## Finding the biaxial strain in the (001) plane that gives GaAl3N4 (Pm-3m) a chosen volume per atom

At which biaxial strain in the (001) plane does GaAl3N4 (Pm-3m) have a volume per atom of 8.965 Å³, within 0.010 Å³? Calculations with PBE in CP2K 2026.2 provide the answer. Runs exist for 0, +0.75, +1.5 and +2.25 % and for no other settings, so the question has to be answered on this grid.

We start at 0 % and obtain 8.808 Å³. Our current result is too low. We know from physics that stretching a crystal usually gives it more volume. This points to +1.5 % as the next setting, and the calculation gives 8.963 Å³. This result is close enough to the target of 8.965 Å³, and the search stops after two runs.